We determine the biaxial strain in the (001) plane at which MnNi2Pt (Pmm2) has a Fermi velocity of 2.168 ×10⁵ m/s. The tolerance is 0.007 ×10⁵ m/s. Calculations use LDA as implemented in SIESTA 5.4.2. The crystal structures were relaxed beforehand with PBEsol. Calculations are available only at -2, -1, 0, +1 and +2 %.

The first run, at +1 %, gives 2.203 ×10⁵ m/s. This is above the target. We probe a second setting, +2 %, to find the trend. The result is 2.258 ×10⁵ m/s. We draw a straight line through the last two results. It reaches the target at about +0.4 %. At 0 %, the nearest option, we obtain 2.164 ×10⁵ m/s. It matches 2.168 ×10⁵ m/s within the tolerance. The search ends after three runs.